At which number of layers does the mean nearest-neighbour distance of SnSe (Pnma) reach 2.746 Å, within 0.002 Å? Calculations with rev-vdW-DF2 in Quantum ESPRESSO are used to answer this. Calculations are available at 1, 2, 3 and 4 layers and at no other settings.

The search opens with a run at 4 layers, which gives 2.762 Å. The first run was placed at one end of the range of settings, and its result came out too high. Only settings on one side are left to try, so the search moves to 2 layers, which gives 2.745 Å. This lies within the tolerance of the target, and the search ends after two runs.